We are looking for a crystal among 9 crystals that contain niobium with a mean nearest-neighbour distance of 2.246 Å, give or take 0.030 Å. Each candidate is calculated in turn with r2SCAN in VASP.

We already have the mean atomic mass for each candidate, so we list it here:

<table>
<tr><th>candidate</th><th>mean atomic mass (u)</th></tr>
<tr><td>Li4Nb4S7O (Cm)</td><td>40.0</td></tr>
<tr><td>Cs2NbSbO6 (Fm-3m)</td><td>57.6</td></tr>
<tr><td>YNbO4 (P2/c)</td><td>41.0</td></tr>
<tr><td>NbW7 (P-4m2)</td><td>172.5</td></tr>
<tr><td>Ti2TaNbV2N6 (C2)</td><td>46.3</td></tr>
<tr><td>NbMo (Cmmm)</td><td>94.4</td></tr>
<tr><td>Ta2NbMoC2 (P3m1)</td><td>95.8</td></tr>
<tr><td>Nb2VB6 (R-3m)</td><td>33.5</td></tr>
<tr><td>ZrHfTa3NbC6 (Cm)</td><td>81.5</td></tr>
</table>

To choose among the candidates, we lean on earlier results for crystals that contain niobium. In those, a higher mean atomic mass mostly came with a larger mean nearest-neighbour distance. The first candidate is Ti2TaNbV2N6, and its mean nearest-neighbour distance comes out as 2.086 Å. Too low, so the next candidate should have a higher mean atomic mass. We take ZrHfTa3NbC6 (81.5 u) and get 2.233 Å. The result falls inside the tolerance, so this crystal is the one we were after.